Here the search runs over crystals, not settings: 11 crystals that contain nitrogen, each calculated in turn with LDA in CP2K 2026.2, until one has a minimum optical phonon frequency of 154.28 cm⁻¹ within 6.00 cm⁻¹. Each candidate's volume per atom is known from earlier calculations and is shown below.

\begin{tabular}{lrr}
\hline
candidate & structure & volume per atom (Å³) \\
\hline
Cr3InN & Pm-3m & 11.33 \\
Si3N4 & P6\_3/m & 10.24 \\
ScInN2 & P4/mmm & 11.69 \\
Al2InN3 & Immm & 9.65 \\
Sc2AlInN4 & P2/m & 10.63 \\
B4AsN3 & P-43m & 7.47 \\
InSbAsN & P3m1 & 22.08 \\
AlIn2Sb2N & I-4m2 & 24.78 \\
ZrMoN2 & P-6m2 & 10.53 \\
Ca6BiSbN2 & Fm-3m & 21.89 \\
Ge3N4 & I-43d & 10.88 \\
\hline
\end{tabular}

Among crystals that contain nitrogen, a larger volume per atom mostly goes with a lower minimum optical phonon frequency, according to earlier results. This helps us choose.

The first candidate is Si3N4, with a minimum optical phonon frequency of 179.78 cm⁻¹. To come down, we choose Cr3InN, whose volume per atom is larger, at 11.33 Å³. Its result is 101.22 cm⁻¹. Draw a straight line through the last two results: it reaches the target at a volume per atom of about 10.59 Å³. Among those left, Sc2AlInN4 with 10.63 Å³ is nearest. Its result is 150.62 cm⁻¹. This is the crystal we were looking for.